**Locating a required transverse speed of sound among crystals of four elements**

Task: search 14 crystals of four elements for a transverse speed of sound of 3.51 km/s within 0.10 km/s, running r2SCAN in the unnamed code for one candidate at a time.

For each candidate, the mean atomic mass is given:

| candidate | mean atomic mass (u) |
|---|---|
| Sc2AlBiO6 (R3) | 42.19 |
| Sc2AlInO6 (R3) | 32.77 |
| ZrHf2CN2 (P-3m1) | 81.37 |
| Al2In2AsP3 (Cmm2) | 56.43 |
| Mg2HgSeS2 (Cm) | 65.38 |
| SiGe2SnO8 (Pm) | 35.00 |
| GaInCdTe4 (I-4) | 115.34 |
| AlGaIn2S6 (P-6m2) | 51.87 |
| ZnBe3Te2S2 (R3m) | 51.47 |
| LaSc2AlO6 (R3) | 35.18 |
| KLaTi2O6 (Fm-3m) | 36.97 |
| Li5TiAs2N (P4/mmm) | 27.38 |
| AlGa2In3Sb6 (C222) | 103.45 |
| Al5GaAs3N3 (P3m1) | 39.28 |

Guide: in earlier results for crystals of four elements, the transverse speed of sound is mostly lower where the mean atomic mass is higher.

Candidate 1 is GaInCdTe4, which gives 1.70 km/s. This is too low, so a crystal with a lower mean atomic mass comes next: Mg2HgSeS2, with a mean atomic mass of 65.38 u. It gives 2.02 km/s. The result is below the target, so we move to a lower mean atomic mass and take Li5TiAs2N, at 27.38 u. Result: 3.99 km/s. Linear estimate from the last two results: a mean atomic mass of about 36.64 u. The closest remaining candidate is KLaTi2O6, at 36.97 u. It gives 4.77 km/s. The value for KLaTi2O6 is further off than before, against the rule of thumb. Mean atomic mass is not all that matters, and the search continues. To bring the value down, we choose a higher mean atomic mass. AlGaIn2S6 has 51.87 u and gives 2.82 km/s. The last two results, on a straight line, meet the target at a mean atomic mass of about 46.60 u. Nearest among those left: Sc2AlBiO6, 42.19 u, giving 3.45 km/s. The search ends here: this crystal is the one sought, after six runs.